**A target Sommerfeld coefficient among crystals that contain silver**

Which of 10 crystals that contain silver has a Sommerfeld coefficient of 0.67 mJ/(K²·mol of atoms), within 0.08 mJ/(K²·mol of atoms)? We calculate the Sommerfeld coefficient for one candidate at a time with PBEsol+DMFT in w2dynamics. The geometries were taken from an earlier relaxation carried out with r2SCAN. The DMFT results are for the paramagnetic state at 600 K. Earlier calculations give the maximum instantaneous d-shell moment of each candidate, as listed below.

| candidate | structure | max. instantaneous moment of a d shell (μB) |
|---|---|---|
| AlNi2AgTe4 | I-42m | 1.03 |
| Al4Ni3Ag | Cmmm | 0.93 |
| Ni4AgSn2Sb | I4/mmm | 0.94 |
| NiCuAg2Sn4 | C2/m | 0.94 |
| NbCo2Ag | Heusler | 1.75 |
| Al3Ni2Ag | P4/mmm | 0.92 |
| Al2NiAg | Heusler | 0.92 |
| AgPtMo2 | Pmm2 | 1.78 |
| AgRu | CsCl type | 1.70 |
| In3NiAg | P3m1 | 0.94 |

Earlier work on crystals that contain silver suggests a helpful rule for them: where the maximum instantaneous d-shell moment is larger, the Sommerfeld coefficient is mostly larger as well. This guides the choice.

We begin with NbCo2Ag, whose Sommerfeld coefficient comes out as 1.52 mJ/(K²·mol of atoms). The last result is too high, which points to a crystal with a smaller maximum instantaneous d-shell moment. For AgRu, with 1.70 μB, we get 5.18 mJ/(K²·mol of atoms). Contrary to expectation, AgRu takes us further from the target. The maximum instantaneous d-shell moment is evidently not the whole story, and the search continues. With the result above the target, we try Al3Ni2Ag, whose maximum instantaneous d-shell moment of 0.92 μB is smaller. Its result is 0.73 mJ/(K²·mol of atoms). This crystal fits the target of 0.67 mJ/(K²·mol of atoms), which ends the search.